**Search over share of S replaced by Se for a given lattice parameter c of ZrTaW2S8 (Pmm2)**

This search determines the share of S replaced by Se that gives ZrTaW2S8 (Pmm2) a lattice parameter c of 5.83 Å within 0.01 Å. Each run is a PBE+D3(BJ) calculation in VASP 6.6.1. Results can be obtained for 0, 12.5, 62.5, 75 and 100 %, and for no setting in between or beyond.

The initial run is at 100 %. It gives 5.92 Å.

The first run used the setting at one end of the range. Its value was too high. Only settings on one side are left, so 62.5 % is next. It gives 5.83 Å.

This meets the target within the tolerance. The search ends after two runs.